Which biaxial strain in the (110) plane gives GaCuSe2 (I-42d) a volume per atom of 22.12 Å³, allowing 0.03 Å³? The answer comes from calculations with PET-OMat-S+D3(BJ), run in UPET. Runs can only be done at 0, +0.75, +1.5 and +2.25 %. Nothing in between is available.

We start at 0 % and obtain 21.71 Å³. We know that stretching a crystal usually gives it more volume. With the value so far too low, the next setting to try is +1.5 %. It gives 22.11 Å³. This lies within the tolerance, and the search ends.